# Matching a required effective hole mass within a set of crystals that contain lead

The task is to find which of 11 crystals that contain lead has an effective hole mass of 0.31 mₑ, within 0.05 mₑ. The effective hole mass is calculated for one candidate at a time with r2SCAN in GPAW 26.7.0. The table below collects the band gap of all candidates, as obtained in earlier calculations.

| candidate | band gap (eV) |
|---|---|
| Ge6SnPbTe8 (Cm) | 0.640 |
| RbPbI2Br (Pmmm) | 2.561 |
| Tl2SnPbF6 (P4/mmm) | 0.925 |
| Pb2O3 (P2_1/c) | 1.403 |
| K2SnPbCl6 (P4/mmm) | 1.443 |
| HfPbO3 (I4/m) | 2.793 |
| Sr2TiPbO6 (Fm-3m) | 2.393 |
| KPb2Br5 (I4/mcm) | 3.346 |
| SnPb2Te2Se (Imm2) | 0.419 |
| CdPbTeS (R3m) | 0.498 |
| Zn5PbTe6 (P3m1) | 0.727 |

Earlier results for crystals that contain lead show that those with a larger band gap mostly have a larger effective hole mass. The search uses this to choose the next candidate.

For Ge6SnPbTe8, the first candidate, the result is 0.22 mₑ. The result is too low, so the next candidate has a larger band gap: Zn5PbTe6, with 0.727 eV. It gives 0.35 mₑ. The result is close enough to the target, and the search stops at this crystal.